The task is to find the thickness of a film with (11-20) faces at which NbN (WC type) has a density of states near the Fermi level of 0.795 states/eV per atom. A deviation of 0.010 states/eV per atom is allowed. Each run is a calculation with PBE, done in CP2K. Before these calculations, the structures had been relaxed with PBEsol. The allowed settings are 4.4, 5.9, 7.3 and 8.8 Å. We cannot run a calculation at any other setting.

We start at 5.9 Å. The result is 0.619 states/eV per atom. The value falls short of the target. A second point is needed to see the trend. At 7.3 Å we get 0.560 states/eV per atom.

The value moved away from the target. We therefore try 4.4 Å instead. It gives 0.793 states/eV per atom. The target of 0.795 states/eV per atom is reached within the tolerance. The search ends after three runs.